The question is which pressure gives Cu (fcc) a linear thermal expansion coefficient at 300 K of 14.5 ×10⁻⁶/K, within a tolerance of 0.1 ×10⁻⁶/K. Each step is a calculation with PET-OMAD-S, carried out in UPET 0.3.1. Runs are available at 0, 1.5, 3 and 6 GPa and at no other settings.

To begin with, a run at 0 GPa gives 15.7 ×10⁻⁶/K. The search began at the edge of the range, where the result turned out too high. That narrowed the options to settings on one side only, and the following run, with 3 GPa, gives 14.5 ×10⁻⁶/K. With that, the target of 14.5 ×10⁻⁶/K is met within the tolerance, and two runs turned out to be enough.